In this section, 15 crystals of four elements were searched for one with a formation energy of -1.9553 eV/atom to within 0.0700 eV/atom. The runs were made one after another with PW91 in VASP. The table below lists the mean atomic mass of the candidates, which was known before the search began.

```
candidate,structure,mean atomic mass (u)
AlGa2P2N,Imm2,40
TiCd2SiO6,Fm-3m,40
AlGa3SbP3,Pmm2,56
MgZnSnO4,Imma,39
W2MoSi3Ge3,C2,85
SnPbB2O6,R-3,44
YRe2SiC,Cmcm,100
Hf2Ti2ZnAu,Cm,119
Nb2VSi5Ge,I4mm,50
Li3GaPbTe4,P-43m,90
AlGa2InS6,R3,47
Ca2ScNbO6,P4/mmm,31
SrAl2B2Se7,R32,60
HfTi3Si2Ge2,Pm,65
Zr2TaNbN4,P-6m2,64
```

Earlier results for crystals of four elements had shown that those with a higher mean atomic mass mostly had a higher formation energy, and this guided the choice.

A first calculation, for W2MoSi3Ge3, gave a formation energy of -0.0666 eV/atom. This was too high, so a crystal with a lower mean atomic mass was taken next: Ca2ScNbO6, whose mean atomic mass was 31 u. It gave -3.0326 eV/atom. By a linear estimate through the last two results, the target lay at a mean atomic mass of about 51 u. Of those not yet calculated, Nb2VSi5Ge, at 50 u, came closest. It gave -0.3395 eV/atom. A straight line through the last two results put the target at a mean atomic mass of about 39 u. Of the candidates left, MgZnSnO4 came nearest, at 39 u, and it gave -1.9148 eV/atom. It was thus the crystal that had been looked for, with a result matching the target of -1.9553 eV/atom.